The question is at which strain along [001] under uniaxial stress the volume per atom of TiN (rock salt) reaches 9.34 Å³, within 0.02 Å³. We answer it with r2SCAN calculations in VASP. Keep in mind that the calculations are available at -3, -1.5, 0, +1.5 and +3 % and at no other settings.

The first run, at 0 %, gives 9.53 Å³. At this point the result is too high. It is known that stretching a crystal usually gives it more volume. Following that, the next run uses −1.5 %, and the value there is 9.44 Å³.

A linear estimate from the last two runs puts the target near −3.2 %. We run at −3 %, the closest available setting, and get 9.35 Å³. That meets the target within the tolerance, which ends the search after three runs.